## Searching crystals of space group P6_3/mmc that contain gallium for a given formation energy

We look among 10 crystals of space group P6_3/mmc that contain gallium for one whose formation energy equals −0.09 eV/atom to within 0.02 eV/atom. Each candidate in turn receives a PBE calculation in GPAW 26.7.0. Previous calculations provide the mean nearest-neighbour distance of all candidates, and the following table summarizes them.

```
candidate  mean nearest-neighbour distance (Å)
LuGaO3                                   2.126
V3Ga                                     2.638
GaCuS2                                   2.234
GaRu3                                    2.671
Ga3Ge                                    2.977
GaMo2                                    2.611
GaCu3                                    2.613
MnGaPt                                   2.595
Ti2Ga                                    2.656
Li2MgGa                                  2.707
```

For crystals of space group P6_3/mmc that contain gallium, previous results indicate that mean nearest-neighbour distance and formation energy mostly rise together, so that a larger mean nearest-neighbour distance points to a higher formation energy. This serves as a guide in the search.

For GaRu3, our first candidate, the calculation yields 0.06 eV/atom. Too high a value calls for a smaller mean nearest-neighbour distance. With 2.613 Å, GaCu3 fits, and its calculation yields −0.10 eV/atom. This is the crystal the search looks for, and the search ends after two runs.